# Searching crystals that contain oxygen for a target elastic constant C11

Using MACE 0.3.16 with MACE-MPA-0, we calculate the elastic constant C11 of 14 crystals that contain oxygen, one at a time, looking for a value of 231.3 GPa within 8.0 GPa. Earlier calculations give the formation energy of each candidate, as listed in the table below.

```
candidate                  formation energy (eV/atom)
PbGeO3 (R32)                                   -1.341
ZrHf2SnO8 (R3m)                                -3.088
Mg2ScAl3O8 (R-3m)                              -3.165
NaNbO3 (R-3)                                   -2.593
ZrCdO3 (cubic perovskite)                      -2.238
Zr2Hf2SnO10 (R-3m)                             -3.161
ZrNbGe2O8 (I-4m2)                              -2.418
BaYAu2O5 (P4/mmm)                              -1.614
Sc2TiSbO6 (R3)                                 -2.875
BaSrHfGeO6 (F-43m)                             -2.941
KYHf2O6 (P4/mmm)                               -3.334
Mg2ZrTiO6 (P4/mmm)                             -2.584
Zn3GeO4 (P4/mmm)                               -1.200
Al2SeO2 (I4/mmm)                               -1.940
```

In earlier results for crystals that contain oxygen, crystals with a higher formation energy have usually had a lower elastic constant C11. The search makes use of this trend. The first candidate is ZrCdO3, whose elastic constant C11 comes out at 288.2 GPa. This is too high, so the next candidate should have a higher formation energy: BaYAu2O5, with -1.614 eV/atom. It gives 232.1 GPa. That is within the tolerance, so the search ends here after two runs.